Search over strain along [001] under uniaxial stress for a target volume per atom of NbAs (I4_1md)

Target: a volume per atom of 18.008 Å³ (tolerance 0.010 Å³) for NbAs (I4_1md), to be reached by adjusting the strain along [001] under uniaxial stress. Method SevenNet-l3i5, code SevenNet. The available settings are 0, +1.2, +2.4 and +3.6 %, and runs at any other setting are not possible.

The first run, at 0 %, gives 17.851 Å³. The result so far is too low, and stretching a crystal usually gives it more volume. This points to +2.4 %. Result: 18.004 Å³. This matches the target within tolerance. Two runs in total.